### The longitudinal speed of sound of crystals of space group R3m: a search for a given value

Calculations with PET-MAD-S 1.6 in UPET were made, one candidate at a time, to find which of 9 crystals of space group R3m reached a longitudinal speed of sound of 7.514 km/s, within 0.100 km/s. For each candidate, the volume per atom from earlier calculations is collected in the table below.

| candidate | volume per atom (Å³) |
|---|---|
| BaAsH | 26.004 |
| Si7Pb3 | 25.985 |
| B4SbAs2P | 14.260 |
| GaTlAsP | 25.247 |
| Al3Ga2As5 | 22.877 |
| In5SbAsP3 | 27.919 |
| AlIn3Sb3As | 31.746 |
| TaSiC2 | 12.217 |
| GaInBiAs | 30.163 |

For crystals of space group R3m, a larger volume per atom had mostly coincided with a lower longitudinal speed of sound in earlier results, so candidates were selected with this in mind.

First, In5SbAsP3 was calculated, with a result of 4.245 km/s. The value fell short of the target, and B4SbAs2P, whose volume per atom of 14.260 Å³ was smaller, was calculated next. It gave 7.513 km/s. With this result the crystal being looked for had been found, after two runs.